## Finding a crystal with a chosen elastic constant C44 among crystals of space group P3m1

To find which of 9 crystals of space group P3m1 has an elastic constant C44 of 119 GPa within 7 GPa, candidates are calculated one at a time with r2SCAN in the unnamed code. The following values of mean nearest-neighbour distance come from earlier calculations on the candidates.

```json
[
  {"candidate": "TiAl2Mo3C2", "mean nearest-neighbour distance (Å)": 2.270},
  {"candidate": "TiNbB", "mean nearest-neighbour distance (Å)": 2.229},
  {"candidate": "MgBe3O4", "mean nearest-neighbour distance (Å)": 1.653},
  {"candidate": "WMoB", "mean nearest-neighbour distance (Å)": 2.163},
  {"candidate": "In3AsPN", "mean nearest-neighbour distance (Å)": 2.384},
  {"candidate": "Hf2TiC2N", "mean nearest-neighbour distance (Å)": 2.232},
  {"candidate": "SiC7", "mean nearest-neighbour distance (Å)": 1.578},
  {"candidate": "Cd5HgSe3S3", "mean nearest-neighbour distance (Å)": 2.590},
  {"candidate": "Al3CuAg", "mean nearest-neighbour distance (Å)": 2.502}
]
```

The choice is guided by a trend seen in earlier results for crystals of space group P3m1: those with a larger mean nearest-neighbour distance mostly show a lower elastic constant C44.

1. The search starts with SiC7, whose elastic constant C44 comes out as 307 GPa.
2. The result is above the target. The next candidate, TiNbB, has a larger mean nearest-neighbour distance of 2.229 Å and gives 46 GPa.
3. By a linear estimate from the last two results, the target lies near a mean nearest-neighbour distance of 2.047 Å. The closest remaining candidate is WMoB (2.163 Å), which gives 170 GPa.

The search ended without a match. Judging by the results so far and the rule that guided the search, the wanted crystal should have a mean nearest-neighbour distance between 2.163 Å and 2.229 Å, but none of the untried candidates falls in that range. The closest result was that of WMoB, at 170 GPa.